For MnCoNiW (Fmmm), the volume per atom should reach 11.324 Å³, within 0.020 Å³. The biaxial strain in the (001) plane needed is found with LDA in the unnamed code. Calculations are available only at -1.5, -0.75, 0, +0.75 and +1.5 %.

The search starts at 0 %, which gives 11.211 Å³. +1.5 % comes next and gives 11.435 Å³. It was chosen because the value so far is too low and stretching a crystal usually gives it more volume. The last two runs, joined by a straight line, point to about +0.76 %. At +0.75 %, the nearest available setting, the value is 11.322 Å³. This is within the tolerance, so the search ends after three runs.